### Searching over the biaxial strain in the (001) plane for a wanted density of Ba2SrTi3O9 (P4mm)

At which biaxial strain in the (001) plane does the density of Ba2SrTi3O9 (P4mm) reach 5.66 g/cm³? We allow a tolerance of 0.01 g/cm³ and find the answer with PET-MAD-S 1.6 calculations in UPET. Before we look for an answer, keep in mind that calculations can only be run at a fixed set of settings, namely -0.8, 0, +0.8 and +1.6 %.

To start, we run the calculation at 0 %. It gives 5.71 g/cm³. The value so far is too high. We know that stretching a crystal usually lowers its density, so the next setting should lie on the side this points to. We try +0.8 %, which gives 5.67 g/cm³. This is within the tolerance, so we stop. In total the search needed two runs.